The question is which strain along [0001] under uniaxial stress brings the transverse strain of GeSnSe4 (P-3m1) to -0.305 %, with a tolerance of 0.040 %. It is answered with rev-vdW-DF2 calculations in VASP. The available settings are limited to -2.4, -1.2, +1.2 and +2.4 %.

The first run, at +1.2 %, gives -0.197 %.
The last result is too high. Given that a crystal that is stretched in one direction usually shrinks across it, the search moves to +2.4 %. This setting yields -0.374 %.
The results for +1.2 % and +2.4 % enclose -0.305 %, yet both fall outside the tolerance, and these two settings are neighbours. The best available result is therefore -0.374 %, from +2.4 %. On a straight line between the two, the target is reached at about +1.9 %.